Finding the share of Bi replaced by Ge that gives NaBi (P4/mmm) a target lattice parameter c

For NaBi (P4/mmm), I want the share of Bi replaced by Ge that puts the lattice parameter c at 4.952 Å, within 0.003 Å. The runs use SevenNet-l3i5 in SevenNet. I could only run the calculations at 0, 6.25, 12.5 and 25 %.

I start at 25 %, which gives 4.807 Å.
The first run uses the setting at one end of the range and gives a value that is too low. Only settings on one side remain, so 6.25 % comes next. It gives 4.945 Å.
That moved in the right direction but fell short, so the next run is at 0 %, further on, with 4.953 Å.
That is close enough to the target of 4.952 Å, and the search ends here.

The following table gives every run from the steps above, listed in the order I ran them.

```
share replaced (%)  c (Å)
25                  4.807
6.25                4.945
0                   4.953
```